**Screening crystals that contain lithium for a specified formation energy**

Aim: to find which of 10 crystals that contain lithium has a formation energy of −0.27 eV/atom, within 0.05 eV/atom. The formation energy is calculated with PBEsol in VASP, one candidate at a time.

For each candidate the mean atomic mass is known in advance. The table gives these values.

| candidate | mean atomic mass (u) |
|---|---|
| RbLiH2O2 (Pm) | 21 |
| LiSnSb (Cmc2_1) | 82 |
| Li3Mg2In2Ni (P-4m2) | 45 |
| Li2Mg2PN (R3m) | 18 |
| LiAgF (P2/m) | 45 |
| LiMgRhSn (F-43m) | 63 |
| LiBrO3 (R3m) | 27 |
| LiCu2Ge (Heusler) | 52 |
| Li2TiMoO4 (P-6m2) | 28 |
| LiAuIr (Imma) | 132 |

Earlier work on crystals that contain lithium shows that a higher mean atomic mass is mostly found together with a higher formation energy, and this is used to direct the search. The calculation of LiCu2Ge, as first candidate, yields −0.20 eV/atom. Too high. Moving to a lower mean atomic mass, the search takes Li3Mg2In2Ni, whose mean atomic mass is 45 u, and obtains −0.25 eV/atom. This crystal meets the target of −0.27 eV/atom, which concludes the search after two runs.